Our aim is to find the pressure at which AlGaIn2P4 (R3m) has a mean nearest-neighbour distance of 2.409 Å, within 0.001 Å. To this end we carry out a series of PBEsol calculations in Quantum ESPRESSO 7.5. The calculations, however, can be carried out only at 0, 1, 2 and 3 GPa, so any answer has to come from among these settings.

Our first run is made at 0 GPa and returns 2.418 Å. So far the result is too high. Physics tells us that pressure usually brings the atoms closer together, and following that hint we move to 1 GPa, where the value comes out at 2.409 Å. Since this is within the tolerance of the target, the search ends at this point.